The aim is to find the pressure at which Co3RuSi8 (Cmmm) has a lattice parameter c of 3.8184 Å, within 0.0050 Å. The lattice parameter c is calculated with PET-OMat-S in UPET 0.3.1. Calculations are available only at 0, 2.5, 5 and 10 GPa.

A first calculation at 0 GPa gives 3.8357 Å.

It is known that pressure usually shortens the lattice parameters. With the value so far too high, the search moves to 2.5 GPa, which yields 3.8091 Å.

Since 3.8184 Å falls between the results for the neighbouring settings 0 GPa and 2.5 GPa, and neither result is within the tolerance, no setting is accepted. The closest is 2.5 GPa, with 3.8091 Å. A straight line through both results meets the target at about 1.6 GPa.